This entry documents a search for the strain along [100] under uniaxial stress at which BaGe (Cmcm) attains a volume per atom of 33.239 Å³ (tolerance 0.030 Å³), using PET-MAD-S 1.6 in UPET. Results exist for the settings -2, -1, 0, +1 and +2 % only. Intermediate settings were not computed.

At 0 %, the initial calculation yields 33.070 Å³. As stretching a crystal usually gives it more volume, and the value obtained so far was too low, the search continued with +2 %. The result was 33.421 Å³. A straight line through the last two runs reaches the target at about +1.0 %. The nearest available setting is +1 %, which gives 33.255 Å³. With this result the target of 33.239 Å³ is met within the tolerance, and the search ends.